Finding the pressure that gives MoTeO6 (P4/mmm) its target lattice parameter a

The question for MoTeO6 (P4/mmm) is at which pressure its lattice parameter a reaches 3.796 Å, within 0.002 Å. We answer it with PBEsol calculations in Quantum ESPRESSO. The settings available for runs are 0, 1.5, 3 and 6 GPa, and only those.

At 6 GPa, the first result is 3.760 Å. So far the result is too low. We know that pressure usually shortens the lattice parameters, so that points to 3 GPa as the next setting. It gives 3.777 Å. From the last two runs, a linear estimate lands at about −0.4 GPa. The closest setting we can use is 0 GPa. Result: 3.797 Å. Good enough: it is inside the tolerance band around 3.796 Å, so no further runs are needed.

To keep things easy to follow, all runs so far are collected below in the order they were done.

\begin{tabular}{lr}
\hline
pressure (GPa) & a (Å) \\
\hline
6 & 3.760 \\
3 & 3.777 \\
0 & 3.797 \\
\hline
\end{tabular}